**Biaxial strain in the (010) plane needed to reach a target density in ZrHf2TiO8 (Cmmm)**

For ZrHf2TiO8 (Cmmm), the question is which biaxial strain in the (010) plane gives a density of 6.908 g/cm³, within 0.030 g/cm³. Calculations with PET-OMat-S, run in UPET 0.3.1, are used to answer it. Keep in mind that runs exist only for -2.4, -1.2, 0, +1.2 and +2.4 %, so the answer must be one of these settings.

At 0 %, the starting point, the result is 7.035 g/cm³.
The value so far is too high. Since stretching a crystal usually lowers its density, the next setting to try is +2.4 %, which gives 6.775 g/cm³.
A linear estimate from the last two results puts the target near +1.2 %. We run the closest available setting, +1.2 %, and obtain 6.903 g/cm³.
The value is within the tolerance, which completes the search after three runs.